At which pressure does Si3Ge5 (P3m1) reach a volume per atom of 22.056 Å³, within 0.030 Å³? We answer this with PBE calculations in GPAW. Any run has to use one of 0, 0.5, 1, 1.5 and 2 GPa.

At 1 GPa, the first result is 22.198 Å³. Next comes 1.5 GPa, chosen because pressure lowers the volume per atom and the value so far is too high. This run gives 22.055 Å³. The target of 22.056 Å³ is thus met within the tolerance after two runs. Between the runs, an interpolation puts exactly 22.056 Å³ at about 1.497 GPa.